Task: find which of 11 crystals that contain sodium has a volume per atom of 28.138 Å³, within 0.700 Å³. The volume per atom is calculated for one candidate at a time, with PET-OMat-S in UPET. For every candidate, the mean atomic mass is known in advance. It is given below.

```
candidate       structure  mean atomic mass (u)
Na2VCS              P-6m2                  28.2
Na2SnCl6            Fm-3m                  41.9
Na2PtC2             P-3m1                  53.0
CsNa2As           Heusler                  63.5
NaHg                 Cmcm                 111.8
Na6Mn2AsPC2O14         Pm                  23.1
Na4SiGeO6              Cm                  24.1
NaO                 P-62m                  19.5
NaGaSe2             I-42d                  62.7
Na3AgI4             P-43m                  85.6
Na2GeO3            Cmc2_1                  27.8
```

Earlier results on crystals that contain sodium are used here. In that group, the volume per atom is mostly larger where the mean atomic mass is higher. Run 1 is Na4SiGeO6. The volume per atom comes out at 13.862 Å³. Too low. Next is a crystal with a higher mean atomic mass: CsNa2As, at 63.5 u. It gives 29.683 Å³. By a straight line through the last two results, the target lies near 59.7 u in mean atomic mass. NaGaSe2 is closest at 62.7 u. It gives 27.664 Å³. The target was 28.138 Å³. This crystal meets it, so the search stops.